TaNbO5 (I4mm): the pressure is sought at which the change in volume per atom equals -3.96 % within 0.20 %. Runs use PBE in VASP. Runs are available only at 2, 4, 6 and 8 GPa.

The first run, at 8 GPa, gives -5.34 %. The first run used the setting at one end of the range, and its value came out too low. That leaves only the settings on one side, so 6 GPa is tried next. It gives -4.07 %. This meets the target of -3.96 % within tolerance, so no further runs are needed.